Worked problem: a target maximum zone-centre phonon frequency without LO shift among crystals that contain silicon

Problem: which of 10 crystals that contain silicon has a maximum zone-centre phonon frequency without LO shift of 287.3 cm⁻¹, within 20.0 cm⁻¹? The maximum zone-centre phonon frequency without LO shift is calculated with r2SCAN in the unnamed code, one candidate at a time.

The mean nearest-neighbour distance of each candidate is known from earlier calculations:

```
candidate         mean nearest-neighbour distance (Å)
Si10GeC (Cm)                                    2.208
NbMoSiC (P-6m2)                                 2.284
HfMoSi (P3m1)                                   2.526
Cd2SiO4 (I4/mmm)                                1.926
Co2SiGe (P2_1)                                  2.318
CaSiAs2 (I-42d)                                 2.494
SrMg2Si2 (P-3m1)                                2.818
WSiGe (P4/nmm)                                  2.590
Ag2SiO3 (Pmmn)                                  1.831
CaCu2SiSeS3 (Cm)                                2.264
```

Guide for the choice: in earlier results for crystals that contain silicon, the maximum zone-centre phonon frequency without LO shift is mostly lower where the mean nearest-neighbour distance is larger. The first candidate is CaSiAs2, with a maximum zone-centre phonon frequency without LO shift of 413.5 cm⁻¹. Too high. Next is WSiGe, chosen for its larger mean nearest-neighbour distance of 2.590 Å, and it gives 412.9 cm⁻¹. Since the value is too high, the search moves to a larger mean nearest-neighbour distance. The choice is SrMg2Si2 (2.818 Å), which gives 279.5 cm⁻¹. That matches the target of 287.3 cm⁻¹, and the search stops after three runs.